The question here is at which biaxial strain in the (001) plane the density of LaIn5Ir (P4/mmm) reaches 8.979 g/cm³, to within 0.020 g/cm³. We answer it with PET-MAD-S 1.6 calculations in UPET 0.3.1. Any answer must be taken from the settings that can actually be run, which are -0.8, 0, +0.8 and +1.6 %.

Starting at 0 %, the result is 8.941 g/cm³. The current value is too low. It is known that stretching a crystal usually lowers its density, so -0.8 % is the sensible next step. The run at -0.8 % gives 9.022 g/cm³. None of the available settings is within the tolerance. The target, 8.979 g/cm³, falls between the results for -0.8 % and 0 %, and these two are neighbours. Of the two, 0 % is closer, with 8.941 g/cm³. Drawing a straight line between the two results gives about -0.38 % for the target.